We determine the thickness of a film with (010) faces at which the mean nearest-neighbour distance of SiO2 (Pna2_1) reaches 1.601 Å to within 0.001 Å, using PBE calculations in the unnamed code. The settings considered here are limited to 7.1, 10.7, 14.2 and 17.8 Å.

Starting at 14.2 Å, we obtain 1.607 Å.

The value so far is above the target. To establish the direction of change, a second run is made at 10.7 Å, returning 1.601 Å.

As this matches 1.601 Å within the tolerance, the procedure is complete after two runs.